Setting the longitudinal speed of sound of SrF2 (fluorite) by share of Sr replaced by Ba

Calculations with PBEsol in VASP 6.6.1 are used to locate the share of Sr replaced by Ba at which the longitudinal speed of sound of SrF2 (fluorite) equals 4.99 km/s to within 0.04 km/s. Runs are available only at 0, 25, 50, 75 and 100 %.

The search starts at 50 %, where the value is 4.74 km/s. Below target. A second point at 75 % is needed to see the direction and gives 4.56 km/s. From the last two runs, a straight line places the target at roughly 15 %, so the nearest available setting, 25 %, is run next and gives 4.97 km/s. This meets the target of 4.99 km/s within the allowed deviation. No further runs are needed.

The following table gives every run in the sequence in which it was carried out.

```
share replaced (%)	longitudinal speed of sound (km/s)
50	4.74
75	4.56
25	4.97
```